Among 9 crystals of space group P-3m1, we calculate the minimum direct gap of one candidate at a time with LDA in GPAW, looking for one within 0.1 eV of 4.5 eV. The structures themselves were not relaxed in these calculations. That step had been done earlier with r2SCAN+D3(BJ). Each candidate's mean atomic mass is known in advance, as the table shows:

```
candidate,mean atomic mass (u)
In4SeS3,79.3
ZrSeS,67.4
Zr2HfS6,61.5
SiH,14.5
SnSeS,76.6
Sn2Se3S,84.4
ZnHgSe2,106.0
MgH2O2,11.7
WMoSe2S2,83.6
```

For crystals of space group P-3m1, earlier results show that mean atomic mass and minimum direct gap tend to move in opposite directions: a higher mean atomic mass mostly means a smaller minimum direct gap. We use this to pick the next candidate.

1. The search begins with SiH, giving 2.2 eV.
2. That is too low, so the next pick has a lower mean atomic mass: MgH2O2, at 11.7 u. It gives 4.5 eV.

With this result, the search is over: this is the crystal we wanted, found after two runs.